Using HSEsol in VASP 6.6.1, we calculate the band gap of 12 crystals of space group I4mm one at a time until one reaches 3.540 eV, within 0.100 eV. Before these calculations, the crystal structures had been relaxed with r2SCAN.

We start from the mean atomic mass of the candidates, which is known and listed here.

| candidate | mean atomic mass (u) |
|---|---|
| Cd4PbSe2S3 | 91.10 |
| Cs2PtCl5F | 73.02 |
| Pb5Te2SeS2 | 143.43 |
| Ge4SnTe2Se3 | 90.13 |
| Cs2PtClF5 | 65.70 |
| TiSnPb2O6 | 67.70 |
| Sn4PbTe3S2 | 112.90 |
| CdSn4Te3S2 | 103.42 |
| YSc2In2N5 | 47.85 |
| GeSn4Te3S2 | 99.44 |
| Cs2SnBr5Cl | 91.06 |
| Hg4PbSe2S3 | 126.37 |

Earlier results for crystals of space group I4mm show that those with a higher mean atomic mass mostly have a smaller band gap. This trend guides the choice among the candidates.

The search starts with Hg4PbSe2S3, whose band gap is found to be 0.000 eV.

Being below the target, this result leads us to Cs2PtClF5, which has a lower mean atomic mass of 65.70 u. The calculation returns 4.214 eV.

A linear estimate from the last two results suggests a mean atomic mass near 75.40 u. The closest remaining candidate is Cs2PtCl5F, with 73.02 u, which yields 3.432 eV.

A straight line through the last two results puts the target at a mean atomic mass of about 72.01 u. Among the remaining candidates, TiSnPb2O6 comes nearest, at 67.70 u, and it gives 3.510 eV.

Since this result falls within the tolerance, this is the crystal that was sought, found after four runs.